This memo sets out a search for the biaxial strain in the (001) plane giving FeNiRu2 (C2/m) a strain normal to the plane of 0.960 % within 0.200 %, using PBEsol calculations in VASP. Calculations can only be run at the following settings: -2.4, -1.2, +1.2 and +2.4 %.

A first calculation at +1.2 % yields -1.061 %. The value so far is too low. Since a crystal that is stretched in a plane usually gets thinner across it, the next setting is -2.4 %, on the side this indicates. It gives 2.195 %. Drawing a straight line through the two most recent results puts the target near -1.0 %. At -1.2 %, the closest available setting, the result is 1.085 %. This meets the target of 0.960 % within tolerance. The search is complete after three runs.